### Screening crystals of three elements for a target band gap

To find which of 12 crystals of three elements reaches a band gap of 2.195 eV, to within 0.090 eV, the candidates go through LDA calculations in SIESTA 5.4.2 one at a time. These calculations start from structures that had already been relaxed with PBEsol.

The following table lists the known mean atomic mass of each candidate.

```json
[
  {"candidate": "SrCd2As2", "structure": "P-3m1", "mean atomic mass (u)": 92},
  {"candidate": "TaW3Si8", "structure": "Cmmm", "mean atomic mass (u)": 80},
  {"candidate": "PbZrO3", "structure": "P4mm", "mean atomic mass (u)": 69},
  {"candidate": "LiGaS2", "structure": "Pmn2_1", "mean atomic mass (u)": 35},
  {"candidate": "TaCrN2", "structure": "R-3m", "mean atomic mass (u)": 65},
  {"candidate": "HfSi2N4", "structure": "P2_1/m", "mean atomic mass (u)": 42},
  {"candidate": "Hf2CS", "structure": "P6_3/mmc", "mean atomic mass (u)": 100},
  {"candidate": "TaInO4", "structure": "P2/c", "mean atomic mass (u)": 60},
  {"candidate": "YAlPd", "structure": "P-62m", "mean atomic mass (u)": 74},
  {"candidate": "Cd3Te2Se", "structure": "Imm2", "mean atomic mass (u)": 112},
  {"candidate": "Zr2RuC", "structure": "P6_3/mmc", "mean atomic mass (u)": 74},
  {"candidate": "Zr3HfS8", "structure": "I-42m", "mean atomic mass (u)": 59}
]
```

Earlier results for crystals of three elements show that those with a higher mean atomic mass mostly have a smaller band gap. This guides the choice of the next candidate.

We begin with YAlPd. Its band gap comes out as 0.000 eV. The result lies below the target. We move to a crystal with a lower mean atomic mass, HfSi2N4 (42 u), and get 2.156 eV. That matches the target of 2.195 eV within the tolerance, so the search ends with this crystal.